The question is which of 10 crystals of space group P1 has a bulk modulus of 125 GPa, within 3 GPa. The bulk modulus is calculated with GFN1-xTB in tblite 0.8.0, one candidate at a time.

Values of the mean nearest-neighbour distance, known from earlier calculations, are given for each candidate in the table below.

| candidate | mean nearest-neighbour distance (Å) |
|---|---|
| Al6GaBP8 | 2.301 |
| Co2Ni2Si3Ge | 2.337 |
| Al5InAs2P4 | 2.400 |
| AlGa2As2P | 2.419 |
| HfSi4GeN8 | 1.775 |
| Si4Ge6SnPb | 2.481 |
| AlGa3In2As3P3 | 2.426 |
| HfW3Se8 | 2.539 |
| AlGa6InAs4P4 | 2.432 |
| TaW2MoS8 | 2.416 |

Among crystals of space group P1, a larger mean nearest-neighbour distance mostly goes with a lower bulk modulus, according to earlier results. The search uses this trend to pick the next candidate.

AlGa3In2As3P3 comes first and gives 66 GPa. A value that is too low calls for a smaller mean nearest-neighbour distance, so Co2Ni2Si3Ge, whose mean nearest-neighbour distance is 2.337 Å, is calculated next, giving 125 GPa. After two runs, Co2Ni2Si3Ge gives 125 GPa and meets the target.